**Matching a required Fermi velocity within crystals that contain tin**

Goal: among 11 crystals that contain tin, find one with a Fermi velocity of 11.39 ×10⁵ m/s within 0.40 ×10⁵ m/s. The Fermi velocity is computed with optB88-vdW in SIESTA 5.4.2 for one candidate after another. From earlier calculations I already have the mean nearest-neighbour distance of every candidate. They are listed here.

```
candidate	mean nearest-neighbour distance (Å)
ZnSn (I-4m2)	2.853
Li2AuSn (F-43m)	2.844
LiMgPdSn (F-43m)	2.830
HgSnBiAs (R3m)	2.750
GaSn (I-4m2)	2.924
LuCdSn (half-Heusler)	2.976
CoNi2Sn (Heusler)	2.589
ZnSnN2 (P-6m2)	2.027
LiMgAgSn (F-43m)	2.926
SnPb (I-4m2)	3.199
LiMgAuSn (F-43m)	2.909
```

For crystals that contain tin, earlier results link a larger mean nearest-neighbour distance to a higher Fermi velocity in most cases. That guided which candidate I took.

1. I began with LiMgAuSn. Its Fermi velocity comes out as 8.54 ×10⁵ m/s.
2. The value lies below the target, which points to a larger mean nearest-neighbour distance. The next candidate is SnPb, with 3.199 Å, and it yields 11.53 ×10⁵ m/s.

I stopped after two runs, since SnPb gives 11.53 ×10⁵ m/s and so meets the target.